The question here is at which strain along [1-100] under uniaxial stress the volume per atom of Zn2Cd3Se2S3 (R3m) reaches 23.39 Å³, within 0.02 Å³. I answer it with calculations using PET-OMAD-S in UPET. The setup allows runs at -4.5, -3, -1.5 and 0 %, with no settings in between or beyond these.

The first run, at 0 %, gives 23.77 Å³. So far the result is too high. It is known that stretching a crystal usually gives it more volume. That points to -1.5 % as the next setting, and it gives 23.65 Å³. A linear estimate from the last two points puts the target near -4.7 %. I run at -4.5 %, the closest setting, and get 23.39 Å³. The target of 23.39 Å³ is now met within the tolerance, so the search ends after three runs.